Tuning the ionisation energy of BiSb5Te9 (single layer) by strain along the line at right angles to a shortest lattice vector under uniaxial stress

Search over strain along the line at right angles to a shortest lattice vector under uniaxial stress for BiSb5Te9 (single layer). Goal: ionisation energy = 4.959 eV within 0.005 eV. Runs: revPBE, GPAW 26.7.0. Crystal structures were relaxed with PBE before these calculations. Runs are available only at -2, -1, 0, +1 and +2 %.

At 0 %: 4.982 eV. Above target, direction unknown from one point. Second run at −2 % gives 4.926 eV. From a linear fit to the last two runs, target near −0.8 %. Closest setting −1 % gives 4.961 eV. This is within the tolerance around the target of 4.959 eV, so the search ends here after three runs.